This search runs through 16 crystals of three elements one by one. It stops at a shear modulus of 95.79 GPa, within 4.00 GPa. All calculations use PET-OMat-S in UPET 0.3.1. Known values of the mean nearest-neighbour distance, from earlier calculations, are as follows:

| candidate | structure | mean nearest-neighbour distance (Å) |
|---|---|---|
| Na4PdPt | R-3m | 2.954 |
| LiMgP | P-62m | 2.562 |
| Mo6As5P | P-62m | 2.516 |
| Ta5SiB2 | I4/mcm | 2.381 |
| GaB3P4 | P-43m | 2.059 |
| VPbO4 | Cmmm | 1.993 |
| Li8Te3S | Pm-3m | 2.642 |
| Co2NiPt | I4/mmm | 2.562 |
| Sn4Te3S5 | R3m | 2.703 |
| FeNiGe2 | Pmn2_1 | 2.351 |
| ScNbSi4 | F222 | 2.597 |
| Al2SbAs | P4/mmm | 2.772 |
| GaRu2Bi | P2_1 | 2.601 |
| Mg4Se3S | P-43m | 2.530 |
| Ti2TaW5 | I4/mmm | 2.767 |
| Ni2BC | Amm2 | 1.808 |

Among crystals of three elements, a larger mean nearest-neighbour distance mostly goes with a lower shear modulus. Earlier results show this. The choice of candidate follows it.

The opening candidate, ScNbSi4, yields 90.09 GPa. The result falls short of the target. So the search moves to a smaller mean nearest-neighbour distance, picking LiMgP (2.562 Å). The result is 43.15 GPa. The rule of thumb fails for LiMgP. The result moved away from the target. The mean nearest-neighbour distance is only a partial guide. To raise the result, GaB3P4 is tried, with a smaller mean nearest-neighbour distance of 2.059 Å. It gives 97.42 GPa. The result matches 95.79 GPa. This crystal is the answer.